### Searching films with (11-20) faces that contain tellurium for a target ionisation energy

The question here is which of the 9 films with (11-20) faces that contain tellurium comes to an ionisation energy of 4.6 eV, to within 0.1 eV. Calculations are done one candidate at a time, with LAK in VASP. Geometry relaxation was done separately with r2SCAN, and the resulting structures were used as they stood.

Previous calculations supply the band gap of each candidate, shown in the table that follows.

| candidate | crystal structure | film | band gap (eV) |
|---|---|---|---|
| GeSnTeSe(11-20) | R3m | 8.4 Å | 0.980 |
| Pb2TeS(11-20) | R-3m | 8.9 Å | 1.504 |
| ZnHgTeSe(11-20) | P3m1 | 4.3 Å | 2.247 |
| Cd2TeSe(11-20) | P3m1 | 8.9 Å | 2.005 |
| Ge2SnTe2Se(11-20) | P3m1 | 4.2 Å | 1.062 |
| Sn2TeSe(11-20) | R-3m | 8.7 Å | 0.961 |
| Cd2TeS(11-20) | R3m | 8.7 Å | 1.903 |
| GeTe(11-20) | R3m | 4.2 Å | 0.641 |
| InBiTe2(11-20) | R-3m | 9.0 Å | 0.363 |

The choice was guided by earlier results for films with (11-20) faces that contain tellurium: where the band gap is larger, the ionisation energy is mostly higher as well.

First candidate: ZnHgTeSe(11-20), 5.8 eV. Too high. Moving to a smaller band gap, the search takes Sn2TeSe(11-20), at 0.961 eV, which returns 4.6 eV. That matches 4.6 eV closely enough, so the search stops after two runs.